### Refractive index across crystals of three elements: progress toward a match

Using r2SCAN in the unnamed code, we searched among 13 crystals of three elements for one whose refractive index is 2.072, allowing a deviation of 0.040, and calculated the candidates one by one.

The table below lists the band gap of the candidates, taken from calculations carried out earlier.

```
candidate         band gap (eV)
Sc4InN5 (I4/m)              1.3
MoPb2O5 (C2/m)              3.1
HfZnO3 (R-3)                4.6
MgBe2P2 (P-3m1)             1.1
Al2TeSe4 (I4/m)             1.7
NbInO4 (P2/c)               3.8
Mg2SnO4 (spinel)            2.7
TaHO3 (R-3c)                2.9
CaSO4 (F-43m)               5.7
MgGeO3 (Cmcm)               3.7
AlGa5N6 (P3m1)              2.6
YAuO2 (P6_3/mmc)            3.1
ZrGeO4 (I4_1/a)             4.6
```

Earlier results for crystals of three elements show that those with a larger band gap mostly have a lower refractive index, and this was used to guide the choice of candidates. For MgBe2P2, the first candidate, the refractive index turned out to be 2.938. Since the value lay above the target, the next candidate was MgGeO3, which has a larger band gap of 3.7 eV, and its calculation returned 1.910. That was lower than wanted, so the search continued with MoPb2O5, which has a smaller band gap at 3.1 eV. Its result was 2.095. The search therefore stopped with this crystal as the one being looked for.